### Locating a crystal with a set density among crystals that contain nitrogen

Task: find which of 10 crystals that contain nitrogen has a density of 10.23 g/cm³, within 0.20 g/cm³. The density is calculated for one candidate at a time with PBEsol in Quantum ESPRESSO. Candidates and their known mean atomic masses:

```
candidate  structure  mean atomic mass (u)
AlGa5P3N3         Cm                    43
Y2Sc5InN8       C222                    39
HfV2WN4         P3m1                    65
LiNO3           R-3c                    14
Nb3V2N5         R-3m                    45
HfVCN         P4/mmm                    64
ZrVN2Cl        I-4m2                    41
Sn3N4          Fd-3m                    59
V2N            P-31m                    39
TiSiN         Pmn2_1                    30
```

The choice of candidates follows a trend seen earlier for crystals that contain nitrogen. Where the mean atomic mass is higher, the density is mostly higher as well.

The first candidate is Nb3V2N5. Its density comes out as 7.72 g/cm³.

The result is too low. Sn3N4, with a higher mean atomic mass (59 u), follows and gives 7.41 g/cm³.

Against the rule of thumb, the result for Sn3N4 increased the distance to the target. Mean atomic mass does not account for everything, so further candidates are calculated. Since the result is below target, HfV2WN4 is chosen for its higher mean atomic mass of 65 u. It gives 11.23 g/cm³.

Fitting a straight line to the last two results gives a mean atomic mass near 63 u. HfVCN, with 64 u, is closest among those left and returns 10.15 g/cm³.

This is the crystal that was looked for, and the search ends.